Question: at which biaxial strain in the (0001) plane does SiSn (P6_3mc) reach a mean nearest-neighbour distance of 2.6101 Å, to within 0.0008 Å? The answer comes from GFN1-xTB calculations run in tblite 0.8.0. The available runs cover -1.5, -1, -0.5 and 0 %, and nothing in between or beyond.

We start at -1.5 %, which gives 2.5986 Å.

The value so far is too low. Since stretching a crystal usually moves its atoms apart, the next setting to try is -0.5 %, which gives 2.6105 Å.

That is within the tolerance, so the search stops here.

By interpolation between runs, the setting for exactly 2.6101 Å is about -0.534 %.